**Choosing among crystals of space group Cm that contain phosphorus by band gap**

The task is to find, among 13 crystals of space group Cm that contain phosphorus, one with a band gap of 0.878 eV within 0.080 eV. Candidates are calculated one after another using r2SCAN in GPAW. For every candidate, the mean atomic mass is already known and is given in the following table.

| candidate | mean atomic mass (u) |
|---|---|
| In6PN5 | 65.8 |
| In5As4P | 90.5 |
| Al12SbAs2P9 | 36.4 |
| Ta3NbAs2P2 | 105.9 |
| Zn3Al3As2PS3 | 46.2 |
| Ta4Nb2AsPC4 | 88.6 |
| Cs3P2Br7Cl2 | 77.9 |
| AlIn6As6P | 85.5 |
| B2AsP | 31.9 |
| Al6Sb3AsP2 | 55.3 |
| WMoSbAsP2 | 89.7 |
| AlB3PN3 | 16.6 |
| Ag2SbPS6 | 56.1 |

Earlier results for crystals of space group Cm that contain phosphorus show that those with a higher mean atomic mass mostly have a smaller band gap, and we use this to guide the choice.

Our first candidate, Al12SbAs2P9, gives 1.274 eV. The value lies above the target, and the next choice is therefore Al6Sb3AsP2, with a higher mean atomic mass of 55.3 u. Its result is 0.928 eV. That matches the target of 0.878 eV within the tolerance, and the search is complete after two runs.